We look for a crystal with a minimum direct gap of 4.6 eV, give or take 0.1 eV, among 12 crystals of three elements. The minimum direct gap is computed for one candidate after another, with r2SCAN in GPAW 26.7.0. Earlier calculations give the mean nearest-neighbour distance of each candidate, listed below.

| candidate | mean nearest-neighbour distance (Å) |
|---|---|
| LiBeP (P4/nmm) | 2.35 |
| Pb2SeS (P4/nmm) | 2.99 |
| Y2Te2O (P-6m2) | 2.73 |
| Li3SbTe4 (P-43m) | 2.77 |
| AlGa7P8 (P3m1) | 2.37 |
| Al6As5P (P3m1) | 2.44 |
| NaCO2 (P2_1/c) | 1.53 |
| SrGe6N8 (Imm2) | 1.89 |
| Li3SbS4 (P-43m) | 2.42 |
| YAlO3 (R-3c) | 1.96 |
| LiAlH4 (I4_1/a) | 1.70 |
| Ag2HgI4 (P-42m) | 2.85 |

Earlier results for crystals of three elements show that those with a larger mean nearest-neighbour distance mostly have a smaller minimum direct gap, which helps choose where to look next.

Our first calculation is for SrGe6N8 and gives 3.7 eV.

That is too low, so a crystal with a smaller mean nearest-neighbour distance is next: LiAlH4, whose mean nearest-neighbour distance is 1.70 Å. It gives 4.6 eV.

That matches the target of 4.6 eV, and the search ends after two runs.